### Targeting a specified lattice parameter b in GaB3As2N2 (Pmm2) through control of pressure

At what pressure does GaB3As2N2 (Pmm2) attain a lattice parameter b of 5.8169 Å, to within 0.0300 Å? Calculations with LDA in CP2K 2026.2 are used to answer this. Calculations are available only at the following settings: 0, 2, 4 and 8 GPa.

The initial setting is 0 GPa. This gives 6.1971 Å.
The result up to this point is too high. Given that pressure usually shortens the lattice parameters, the setting 4 GPa is examined next. It gives 5.7983 Å.
With this result inside the tolerance, the search is complete after two runs.